Using PET-OMat-S in UPET, the Debye temperature was calculated for one candidate at a time, to find which of 12 crystals of four elements reaches 217.5 K, within 20.0 K.

We already know the mean atomic mass for all candidates, as shown below.

| candidate | structure | mean atomic mass (u) |
|---|---|---|
| Mn2NiPdSb2 | R3m | 86.4 |
| CaCdSeS | Pmm2 | 65.9 |
| ZrHf2Ti2N5 | Cm | 61.4 |
| GaIn4As2P3 | Imm2 | 77.2 |
| Mg5Hg3Se4S4 | R3m | 73.0 |
| ZnSiCS | R3m | 34.4 |
| ZnCdC2S6 | R-3 | 39.4 |
| TiNbMn2O8 | Cmmm | 31.6 |
| SrEuSi3Ge | Imm2 | 66.1 |
| TaNbWSi6 | I4mm | 69.6 |
| BaZrPCl | R3m | 73.7 |
| CrCoPt2O4 | P-1 | 70.6 |

For crystals of four elements, previous calculations suggest a simple rule: where the mean atomic mass is higher, the Debye temperature is mostly lower. The next candidate is picked accordingly.

The first candidate is TiNbMn2O8, whose Debye temperature comes out at 652.5 K. The result lies above the target. We therefore moved to a higher mean atomic mass and tried BaZrPCl (73.7 u), which gives 228.7 K. So this is the crystal we were after, and no further candidates need checking.